### The mean nearest-neighbour distance of YN (rock salt) as a function of share of N replaced by P

For YN (rock salt) I wanted the share of N replaced by P at which the mean nearest-neighbour distance reaches 2.5177 Å, within 0.0200 Å. I searched for it with PET-OMat-S calculations in UPET. The available settings are 0, 25, 50, 75 and 100 %. No runs are possible between or beyond these values.

The first run, at 50 %, gave 2.6688 Å. The result lies above the target, but one run says nothing about the direction, so I added a run at 75 %. That gave 2.7590 Å. A linear estimate from the last two runs points to about 8 %. I used 0 %, the closest available setting, and it gave 2.4520 Å. Drawing a straight line through the last two results, I expected the target near 16 %. The closest setting I could use was 25 %, which gave 2.5701 Å. No setting met the tolerance. The target of 2.5177 Å lies between the results for 0 % and 25 %, which are neighbouring settings, but neither result is close enough. The closer of the two is 25 %, at 2.5701 Å. A straight line between the two results reaches the target at about 14 %.